The aim is to find the share of Zr replaced by Hf at which ZrO2 (P4_2/nmc) has a volume per atom of 11.36 Å³, to within 0.01 Å³. Each trial setting is calculated with PBE using Quantum ESPRESSO. Runs are available at 0, 25, 50, 75 and 100 % and at no other settings.

We begin at 50 % and obtain 11.44 Å³. Since the result is above the target and one run gives no direction, we add a run at 25 %, which yields 11.49 Å³.

From the last two results, a linear estimate places the target at roughly 90 %. The run at 100 %, the nearest available setting, yields 11.34 Å³. We next run at 75 %, which lies between 50 % and 100 %, since the target falls between their results. The outcome is 11.39 Å³. We therefore have to stop without a setting that meets the target. The results for 75 % and 100 % bracket the target of 11.36 Å³, but both miss the tolerance. 100 % comes closest, giving 11.34 Å³. A straight line between the two results crosses the target at about 90 %.